Which of 8 films with (0001) faces has an ionisation energy of 5.972 eV, within 0.090 eV? We calculate the ionisation energy for one candidate at a time, with PBE+D3(BJ) in CP2K 2026.2. The table below shows the band gap for each candidate, taken from earlier calculations.

```
candidate     crystal structure    film  band gap (eV)
Te(0001)                 P3_121   6.0 Å          0.606
GeO2(0001)               P3_221   9.5 Å          3.338
SnO2(0001)               P3_121  10.4 Å          1.539
Ge3N4(0001)              P6_3/m   7.8 Å          0.660
Si3N4(0001)              P6_3/m   4.4 Å          1.365
AlGaO3(0001)                R-3   8.8 Å          3.526
In2O3(0001)                R-3c   7.4 Å          1.501
SiO2(0001)               P3_221   5.5 Å          3.686
```

For films with (0001) faces, earlier results link the two properties: when the band gap is larger, the ionisation energy is mostly higher. We choose candidates with this in mind.

The search begins with SiO2(0001), at an ionisation energy of 8.509 eV. This is too high. So we pick a crystal with a smaller band gap: Ge3N4(0001), with 0.660 eV. It gives 6.006 eV. Target met: Ge3N4(0001) yields 6.006 eV. This takes two runs.